### Finding which of the crystals of space group P3m1 that contain nitrogen reach a wanted maximum zone-centre phonon frequency without LO shift

Here 10 crystals of space group P3m1 that contain nitrogen are screened for a maximum zone-centre phonon frequency without LO shift of 570.86 cm⁻¹, within 20.00 cm⁻¹. The maximum zone-centre phonon frequency without LO shift of each candidate is computed separately with PET-OMat-S in UPET.

For all candidates, the mean atomic mass is known in advance. It is listed in the following table.

| candidate | mean atomic mass (u) |
|---|---|
| Al4Ga2As5N | 53 |
| Cr7WN8 | 41 |
| Al2B2AsN3 | 24 |
| YAl4BN6 | 24 |
| Ta3Nb5N8 | 70 |
| Y4AlGa3N8 | 44 |
| ScAl2InN4 | 34 |
| ScAl4BN6 | 21 |
| ZrNbCN | 53 |
| ZrHfTaN3 | 82 |

Within crystals of space group P3m1 that contain nitrogen, earlier results show a trend. Those whose mean atomic mass is higher mostly have a maximum zone-centre phonon frequency without LO shift that is lower. This trend guides which candidate is taken next.

The first calculation is for Cr7WN8. It yields a maximum zone-centre phonon frequency without LO shift of 711.26 cm⁻¹. Since the result is too high, Al4Ga2As5N is chosen next for its higher mean atomic mass of 53 u. It yields 692.85 cm⁻¹. Since the result lies above the target, a crystal with a higher mean atomic mass is taken next: Ta3Nb5N8, at 70 u, which gives 649.27 cm⁻¹. The result is above the target. The next candidate, ZrHfTaN3, has a higher mean atomic mass of 82 u and gives 530.90 cm⁻¹. The search ended after four runs without a match. The results so far and the rule that guided the search place the wanted crystal at a mean atomic mass between 70 u and 82 u. None of the untried candidates has a mean atomic mass in that interval. The closest result was that of ZrHfTaN3, at 530.90 cm⁻¹.